## The pressure at which ZnNiCu2 (P4/mmm) attains a prescribed density

We search for the pressure that gives ZnNiCu2 (P4/mmm) a density of 8.880 g/cm³ within 0.030 g/cm³. The density is calculated with PBE in VASP. Only the settings 0, 4, 8 and 12 GPa are available for calculation.

The search starts at 8 GPa, which gives 9.090 g/cm³.
The search has so far given a value that is too high. We used the fact that pressure raises the density to choose the next setting. That setting is 0 GPa. The result is 8.650 g/cm³.
Drawing a straight line through the last two runs gives about 4.2 GPa. At 4 GPa, the nearest available setting, the result is 8.881 g/cm³.
The deviation from 8.880 g/cm³ is within the tolerance. In total, the search took three runs.